## Screening crystals that contain tantalum by bulk modulus

Find one of 12 crystals that contain tantalum whose bulk modulus is 185.76 GPa, within 7.00 GPa. You compute the candidates one after another using PET-OMat-S in UPET. We start from known values. The next table gives the formation energy of each candidate from earlier work.

```
candidate    structure  formation energy (eV/atom)
TaCoRuMo          Pmmm                      −0.054
Ta2VCN2           Amm2                      −0.850
TaNbAl10          P312                      −0.195
Zr2TaGe6          C222                      −0.443
TaIr5             C2/m                      −0.363
Ta2PtWSiGe3         Pm                      −0.017
Ta3WMo3            R3m                      −0.138
TaVN2             P3m1                      −0.839
Ta2In3            P4/m                       0.265
TaSi4Ge5            Cm                       0.292
Ta6GeSn           Pm-3                      −0.087
TaMnSi           P-62m                      −0.582
```

Earlier results for crystals that contain tantalum show that a higher formation energy mostly goes with a lower bulk modulus. We use this to choose the next candidate.

The search begins with TaNbAl10. The calculation yields a bulk modulus of 106.53 GPa. That is too low, so the next candidate has a lower formation energy: TaMnSi, with −0.582 eV/atom. It gives 185.48 GPa. That matches the target of 185.76 GPa, and the search ends after two runs.